The aim is a volume per atom of 23.75 Å³ for ZrHf4Se10 (P-3m1), within 0.04 Å³. The biaxial strain in the (0001) plane required is searched for with SevenNet-l3i5+D3(BJ) in SevenNet. Calculations are available for -2.4, -1.6, -0.8 and 0 % only.

At 0 %, the first run yields 24.54 Å³. It is known that stretching a crystal usually gives it more volume. As the current value is too high, -0.8 % is run next and gives 24.27 Å³.

From the last two runs, a straight line suggests about -2.34 %. The closest setting available is -2.4 %, which yields 23.75 Å³. This result lies within the tolerance, so no further runs are made.